Target: a density of 4.54 g/cm³ for Al3Ga3SbAs5 (P3m1), within 0.02 g/cm³. Calculations with SevenNet-l3i5 in SevenNet search over biaxial strain in the (10-10) plane. Runs can be made at -3, -1.5, 0, +1.5 and +3 % and at no other settings.

The first run, at 0 %, gives 4.38 g/cm³.

Because stretching a crystal usually lowers its density, a value that is too low points to -3 %. That setting gives 4.54 g/cm³. The result lies within tolerance, and the search is complete after two runs.